For TaVO5 (P2_1/m), the biaxial strain in the (100) plane is sought at which the mean nearest-neighbour distance equals 1.8144 Å, within 0.0030 Å. Calculations with PET-OMAD-S, carried out in UPET, provide the answer. The available settings are restricted to -2, -1, 0, +1 and +2 %, and no intermediate values can be computed.

The initial run is made at 0 %. It gives 1.7958 Å. The next run uses +1 % and gives 1.8142 Å. This setting was chosen because the value so far was too low, and stretching a crystal usually moves its atoms apart. The result is thus close enough to the target, and the search is complete after two runs.